At which biaxial strain in the (001) plane does the volume per atom of MgHfZn4 (Pmma) reach 16.198 Å³, within 0.020 Å³? Calculations with PET-MAD-S 1.6 in UPET answer this. Runs are possible only at -0.75, 0, +0.75 and +1.5 %.

At 0 %, the first run gives 16.051 Å³. It is known that stretching a crystal usually gives it more volume. With the current value too low, that points to +1.5 %, and the run there gives 16.338 Å³.

Drawing a straight line through the last two points puts the target near +0.77 %, so +0.75 % comes next and gives 16.195 Å³. The target of 16.198 Å³ is met within the tolerance, and the search is complete after three runs.

Run log, in chronological order:

```
strain (%)  volume per atom (Å³)
0                         16.051
1.5                       16.338
0.75                      16.195
```